The aim is to find the share of Mg replaced by Be at which Mg2C (antifluorite) attains a mean nearest-neighbour distance of 1.911 Å, to within 0.020 Å. Calculations with SG4 in VASP 6.6.1 provide the answer. Only the settings 0, 25, 50, 87.5 and 100 % enter the calculations, so the answer must come from among them.

The first run, at 50 %, gives 2.126 Å. This is too high, and a single run does not show which way to go, so a second run follows at 25 %. It gives 2.252 Å.

The linear estimate from the last two runs points to about 93 %. We run the nearest available setting, 87.5 %, and obtain 1.910 Å. The value now falls within the tolerance, which ends the search after three runs.